At which biaxial strain in the (100) plane does the mean nearest-neighbour distance of TiTaCo6 (P4/mmm) reach 2.5804 Å, within 0.0009 Å? This was determined by EAM calculations in LAMMPS 22 Jul 2025. Runs can be carried out at 0, +1.5, +3 and +4.5 % and at no other settings.

The search begins at 0 %, where the result is 2.5934 Å.

The value from the first run, taken at an end of the range, was too high. Since the search cannot go further in that direction, it proceeds to +3 %, where the value is 2.5808 Å.

This result is close enough to the target, within the stated tolerance, and the search ends at this point.